The question for PbI2 (single layer) is which biaxial strain in its plane gives an effective hole mass of 1.08 mₑ within 0.01 mₑ. Runs with WC in GPAW settle it. The setting can take the values -1, -0.5, 0, +0.5 and +1 %, and runs at intermediate settings are not possible.

Starting from 0 %, the calculation returns 1.14 mₑ. The first value is too high, and one point gives no direction. The run at −1 % returns 1.08 mₑ. This is within the tolerance, so the search stops here.